This search looks among 14 crystals of two elements for a volume per atom of 24.66 Å³, within 0.90 Å³, calculating one candidate at a time with PBEsol in VASP 6.6.1. Below, the known mean atomic mass is given for each candidate.

```
candidate	structure	mean atomic mass (u)
TiO2	P2_1/m	27
NaH	zinc blende	12
BiTe	zinc blende	168
NbPb	P4/mmm	150
NaY	CsCl type	56
PtP	zinc blende	113
YP	CsCl type	60
InSe	rock salt	97
HgTe	P3_221	164
MgO	CsCl type	20
YSn3	Fm-3m	111
SnTe	R3m	123
TlCl	rock salt	120
HF	CsCl type	10
```

Among crystals of two elements, a higher mean atomic mass has mostly gone with a larger volume per atom in earlier results. The search uses this as a guide.

1. YP is the first candidate. Its volume per atom is 20.21 Å³.
2. InSe follows, as its mean atomic mass of 97 u is higher and the last result was too low. The result is 24.50 Å³.

The search is complete, since this crystal's result is within the tolerance.